### Tuning the Fermi velocity of SnPb3 (P3m1) by pressure

At which pressure does the Fermi velocity of SnPb3 (P3m1) come to 4.44 ×10⁵ m/s? The answer is found by calculations with LDA in GPAW. A deviation of up to 0.01 ×10⁵ m/s is accepted. Only the settings 0, 0.5, 1 and 1.5 GPa are available for runs.

The starting setting is 0 GPa. The calculated value there is 4.35 ×10⁵ m/s. The first run used the setting at one end of the range, and its value is too low. Only settings on one side of it remain. The next run uses 0.5 GPa. It gives 4.40 ×10⁵ m/s. The linear estimate through the two latest points is 0.90 GPa. Rounded to an available setting, this is 1 GPa. The calculation there gives 4.44 ×10⁵ m/s. The result is close enough to the target. The search finishes after three runs.

The following table summarizes every run. Rows follow the order in which the runs were made.

```
pressure (GPa),mean Fermi velocity (×10⁵ m/s)
0,4.35
0.5,4.40
1,4.44
```